The density of HfO2 (P4_2/nmc) is to be brought to 7.2 g/cm³, within 0.2 g/cm³, by choosing the share of Hf replaced by Sn. The calculations use the unnamed code with r2SCAN. Calculations can be done at 0, 25, 50, 75 and 100 % and at no other setting.

The search begins at 0 %, with a result of 10.5 g/cm³. A value that is too high at the outermost setting leaves a single direction open. The search therefore continues with 50 % and obtains 8.8 g/cm³. By a linear estimate from the last two runs, the target lies at about 97 %. The next run is at 100 %, the nearest available setting, and gives 7.3 g/cm³. The result lies close enough to 7.2 g/cm³, so the search stops after three runs.